### Matching of a target electron affinity within a set of films that contain magnesium

Which of 9 films that contain magnesium has an electron affinity of 2.218 eV, to within 0.030 eV, is determined by calculating one candidate after another with PBE+D3 in CP2K 2026.2. The structures used here were obtained from a previous relaxation with PBE. For each candidate, the band gap has been obtained in earlier calculations. These values are collected in the table below.

<table>
<tr><th>candidate</th><th>crystal structure</th><th>film</th><th>band gap (eV)</th></tr>
<tr><td>Mg2PBr(11-20)</td><td>R3m</td><td>12.7 Å</td><td>0.9</td></tr>
<tr><td>MgZn3O4(11-20)</td><td>P3m1</td><td>6.6 Å</td><td>1.8</td></tr>
<tr><td>Mg5CdO6(100)</td><td>C2/m</td><td>13.9 Å</td><td>1.0</td></tr>
<tr><td>MgCdSe2(11-20)</td><td>P3m1</td><td>8.6 Å</td><td>2.1</td></tr>
<tr><td>MgTe(10-10)</td><td>wurtzite</td><td>12.0 Å</td><td>2.3</td></tr>
<tr><td>MgZnO2(10-10)</td><td>R-3m</td><td>5.3 Å</td><td>1.0</td></tr>
<tr><td>Mg3Zn2O5(100)</td><td>C2/m</td><td>8.7 Å</td><td>0.0</td></tr>
<tr><td>LiMgH3(11-20)</td><td>R3c</td><td>5.0 Å</td><td>3.1</td></tr>
<tr><td>MgSnO2(100)</td><td>P4/nmm</td><td>9.3 Å</td><td>1.1</td></tr>
</table>

Candidates were chosen with reference to earlier results for films that contain magnesium, which show that a larger band gap mostly goes with a smaller electron affinity. For Mg3Zn2O5(100), the first candidate, the electron affinity is calculated to be 4.103 eV. A crystal with a larger band gap is required because the result lies above the target. LiMgH3(11-20), with a band gap of 3.1 eV, is calculated next and gives 2.227 eV. This is within the tolerance of the target, 2.218 eV, and this crystal is therefore identified as the one sought. The search ended after two runs.